We want the volume per atom of MgHgCl4 (P-4m2) to be 23.85 Å³, give or take 0.30 Å³. The setting we change is the pressure. Each run is a PBE+D3(BJ) calculation in Quantum ESPRESSO 7.5. Keep the available settings in mind. They are 0, 1, 2 and 4 GPa, and nothing in between.

The first run, at 0 GPa, gives 27.07 Å³. With the value too high, we look to what we know: pressure lowers the volume per atom. This points to 1 GPa, which gives 24.00 Å³. Good, that is within the tolerance. No more runs are needed.